Using the biaxial strain in the (10-10) plane to reach a target mean nearest-neighbour distance for Ge3SnTe4 (R-3m)

Suppose we need the mean nearest-neighbour distance of Ge3SnTe4 (R-3m) to be 3.0406 Å, to within 0.0006 Å. At which biaxial strain in the (10-10) plane does that happen? Calculations with PET-OMat-S in UPET can tell us. Keep in mind that runs can only be done at the following settings: 0, +0.8, +1.6 and +2.4 %.

Starting at +0.8 %, the result is 3.0366 Å. So far the value is too low. Since stretching a crystal usually moves its atoms apart, the next setting should lie on the side this points to, so we try +2.4 %. It gives 3.0442 Å.

A straight line through the last two runs reaches the target at about +1.64 %. The nearest available setting is +1.6 %, which gives 3.0404 Å. This result is close enough to the target of 3.0406 Å, and the search stops here after three runs.